For V3Se4 (C2/m), a volume per atom of 17.70 Å³ is wanted, within 0.05 Å³. The biaxial strain in the (001) plane that gives it is found from PET-OMat-S calculations in UPET. Runs are possible only at -1, 0, +1 and +2 %.

The search is started at 0 %. The result is 18.04 Å³.

-1 % is chosen next. The reason is that the current value is too high and stretching a crystal usually gives it more volume. The run at -1 % gives 17.73 Å³.

This is within the tolerance, and the search ends.